Target: a density of 13.0 g/cm³, give or take 0.4 g/cm³. Candidates: 12 crystals of space group Cmme. Method: r2SCAN in GPAW, one crystal per run. Known beforehand, the mean atomic mass of the candidates:

```
candidate,mean atomic mass (u)
Al2CuRu,54.64
ZrMoSi4,49.92
TiMo,71.91
TaW,182.39
Hf4CN2,107.71
W2Mo,154.54
CuAgO,62.47
WMoSi4,65.36
AgMo,101.91
WMo,139.90
Zn3AsP,60.41
NbW,138.37
```

In earlier results for crystals of space group Cmme, mean atomic mass and density mostly rise together: a higher mean atomic mass, a higher density. That tells us where to look.

The first crystal calculated is Al2CuRu. Result: 6.8 g/cm³.

Since that is too low, we pick a crystal with a higher mean atomic mass, namely Hf4CN2 at 107.71 u. It gives 13.1 g/cm³.

This is the crystal that was sought, with a value matching 13.0 g/cm³.